### Screening crystals that contain gallium for a target minimum direct gap

To find a minimum direct gap of 1.32 eV within 0.10 eV among 12 crystals that contain gallium, we calculated the candidates one at a time with PBEsol in SIESTA. Before these calculations, all structures had been relaxed with PBE. For each candidate, the mean atomic mass is already available:

| candidate | mean atomic mass (u) |
|---|---|
| Al3Ga2In3N8 (P3m1) | 42.31 |
| ScAlGaInO6 (Cm) | 35.25 |
| Na2GaCoO4 (P-3m1) | 29.83 |
| Ga3AlAs4 (P3m1) | 66.98 |
| AlGaO3 (R-3) | 28.94 |
| Ga5As4P (I-4m2) | 67.93 |
| Sc2GaInN4 (P3m1) | 41.31 |
| Al2GaInO6 (R3) | 33.45 |
| Y4Ga3BN8 (Pm) | 42.98 |
| AlGa5P6 (Cm) | 46.79 |
| Sc3GaInN5 (R3m) | 38.94 |
| Al2GaN3 (Cm) | 27.62 |

In earlier results for crystals that contain gallium, the ones with a higher mean atomic mass have mostly had a smaller minimum direct gap. We use this to pick the next candidate.

The search begins with Sc3GaInN5, at 1.70 eV. Too high. We move to a higher mean atomic mass and try Y4Ga3BN8 (42.98 u), which gives 0.53 eV. A linear estimate from the last two results points to a mean atomic mass of about 40.25 u. The closest remaining candidate is Sc2GaInN4, at 41.31 u, and it gives 1.36 eV. So this is the crystal we were looking for.